Using PBE0@PBE in GPAW, we look for the thickness of a hydrogen-capped film with (110) faces that brings the ionisation energy of C (diamond) to 4.089 eV, with a tolerance of 0.040 eV. All calculations start from crystal structures relaxed with PBEsol. The available settings are limited to 3.8, 5, 6.3 and 7.5 Å.

Starting at 5 Å, the result is 4.446 eV.

That is too high, and a single run doesn't tell us which way to go, so a second run is made at 7.5 Å. It gives 4.106 eV.

The result is close enough to the target, so we are done after two runs.